The aim is to determine at which share of Ge replaced by Si the density of ZnGeO3 (R3c) reaches 6.39 g/cm³, within 0.04 g/cm³. This is addressed with calculations at the r2SCAN level in the unnamed plane-wave code. Calculations are available only at 0, 25, 75 and 100 %.

Starting at 0 %, the calculation gives 6.52 g/cm³. A value that is too high at the very edge of the range leaves only one direction open. Accordingly, 25 % is tried next, with a result of 6.31 g/cm³. The results for 0 % and 25 %, two neighbouring settings, enclose the target of 6.39 g/cm³, and no setting between them is available. Neither result is within the tolerance. The closer one is 25 %, with 6.31 g/cm³, and a straight-line estimate reaches the target at about 15 %.